We look for the biaxial strain in the (0001) plane that brings the mean nearest-neighbour distance of YInGe2Te5 (P3m1) to 2.945 Å, within 0.001 Å, calculating each setting with rev-vdW-DF2 in Quantum ESPRESSO. Only the settings -3, -2, -1 and 0 % are available, so the search is limited to these values.

The first run, at 0 %, gives 2.955 Å.

The value so far is too high. Since stretching a crystal usually moves its atoms apart, we move to −1 %, which gives 2.945 Å. This meets the target of 2.945 Å within the tolerance. The search is complete.